My question here is simple: what share of Ga replaced by Al brings the mean nearest-neighbour distance of GaInN2 (R3m) to 1.977 Å, give or take 0.005 Å? To find out, I ran PBEsol calculations in the unnamed code. The settings available to me were limited to 0, 33.3, 66.7 and 100 %.

The first calculation, at 33.3 %, comes out at 1.967 Å. The value is below the target. With only one point I cannot yet tell the direction, so my second run is at 0 %, giving 1.993 Å. The search finishes without a match. The target of 1.977 Å falls between the results for the neighbouring settings 0 % and 33.3 %, yet both miss it by more than the tolerance. I would pick 33.3 %, at 1.967 Å, as the closest, and a straight line between the two results crosses the target at roughly 20 %.